This part asks at which pressure the mean nearest-neighbour distance of HfS2 (CdI2 type) comes to 2.527 Å, with a tolerance of 0.002 Å. To answer this, calculations were run with rVV10 in VASP. Only a fixed set of settings is available for the runs, namely 0, 2, 4 and 8 GPa.

At 0 GPa, the first calculation gives 2.567 Å. At this stage the value is too high. Since pressure usually brings the atoms closer together, the search moved to 2 GPa, and the calculation there gave 2.555 Å.

A linear estimate from the last two runs gives about 6.7 GPa. The next run is therefore made at 8 GPa, the nearest available setting, and gives 2.526 Å. This result is close enough to the target of 2.527 Å, and the search stops after three runs.